Candidates for a target minimum direct gap among crystals that contain gallium

Among 10 crystals that contain gallium, one with a minimum direct gap of 3.59 eV, within 0.20 eV, is sought. Calculations use PBE0@PBE in GPAW 26.7.0, one candidate per run. Structures: relaxed in advance with PBE, not with the method used for these values.

Each candidate's mean atomic mass is available in advance, as listed:

\begin{tabular}{lrr}
\hline
candidate & structure & mean atomic mass (u) \\
\hline
Ga2O3 & R-3c & 37 \\
GaCdS2Cl & P2/m & 56 \\
AlGa5As6 & R3 & 69 \\
GaInS3 & C2/m & 56 \\
GaAsO4 & P3\_121 & 35 \\
Y4AlGa3N8 & P-4 & 44 \\
Li4GaIn3Se8 & R3m & 67 \\
BaLiGaF6 & P312 & 36 \\
Al2GaInCd2O8 & Pm & 42 \\
Al3GaO6 & R-3 & 25 \\
\hline
\end{tabular}

Within crystals that contain gallium, earlier results link a higher mean atomic mass to a smaller minimum direct gap in most cases. The selection relies on this.

First run: AlGa5As6, giving 1.70 eV. Since the value falls short of the target, GaCdS2Cl is chosen next for its lower mean atomic mass of 56 u. Result: 2.19 eV. To raise the value, a crystal with a lower mean atomic mass is taken: Y4AlGa3N8, at 44 u. Its result is 3.71 eV. This is the crystal sought, and the search ends.